### Finding a wanted minimum direct gap among crystals of space group Imm2

I used HSEsol in VASP 6.6.1 to find which of 10 crystals of space group Imm2 reaches a minimum direct gap of 1.0 eV. The tolerance was 0.1 eV, and each run covered one candidate. I took structures that had already been relaxed with PBEsol. For all candidates, the mean atomic mass is known beforehand:

| candidate | mean atomic mass (u) |
|---|---|
| Zn4CdSe4S | 72.19 |
| Si5Ge | 35.51 |
| SiSn | 73.40 |
| AlGaInAs3 | 72.72 |
| Al6InSb5As2 | 73.95 |
| AlGa2SbAs2 | 73.01 |
| Pb5Te2Se2S | 148.12 |
| Mg4CdSe4S | 55.76 |
| Ga3Sb2As | 87.94 |
| AlGa3InAs5 | 72.56 |

The choice was guided by earlier results for crystals of space group Imm2. In those, a higher mean atomic mass mostly came with a smaller minimum direct gap.

Pb5Te2Se2S came first. Its minimum direct gap is 0.6 eV. The result is below the target. I moved to a crystal with a lower mean atomic mass, Ga3Sb2As with 87.94 u. It comes out at 0.7 eV. That is too low. So the next candidate has a lower mean atomic mass: Al6InSb5As2, at 73.95 u. It gives 1.4 eV. I stopped the search after three runs without a match. We were aiming for 1.0 eV. The results and the search rule put the wanted mean atomic mass between 73.95 u and 87.94 u. No candidate left untried has a mean atomic mass in that window. The closest was Ga3Sb2As, with 0.7 eV.